Target for MgGa2O4 (spinel): mean nearest-neighbour distance of 1.986 Å, tolerance 0.001 Å. The setting varied is biaxial strain in the (001) plane. Calculations use GFN1-xTB in tblite. Only -3, -2, -1 and 0 % are open for calculation.

First run at 0 % gives 2.008 Å. As stretching a crystal usually moves its atoms apart, a value that is too high calls for a step toward -1 %. That run gives 2.001 Å. Drawing a line through the last two results gives about -3.1 %. At -3 % the result is 1.986 Å. This is within tolerance of the target, so the search ends.